At which biaxial strain in the (001) plane does Ba3HfSn2O9 (P4/mmm) attain a mean nearest-neighbour distance of 2.2543 Å within 0.0020 Å? I address this question with PBE in VASP 6.6.1. I could only run calculations at -3, -2, -1 and 0 %, so the answer is restricted to these settings.

A first calculation at 0 % results in 2.2605 Å. At this point my result was too high. It is known that stretching a crystal usually moves its atoms apart, so the next setting I chose was -2 %, and it yielded 2.2346 Å.

Since the results at -2 % and 0 % bracket the target, I choose -1 %, between them, and obtain 2.2502 Å. No setting met the target. The target of 2.2543 Å lies between the results for -1 % and 0 %, which are neighbouring settings, but neither result is within the tolerance. The closest is -1 %, with 2.2502 Å. A linear interpolation between the two suggests the target would be reached at about -0.6 %.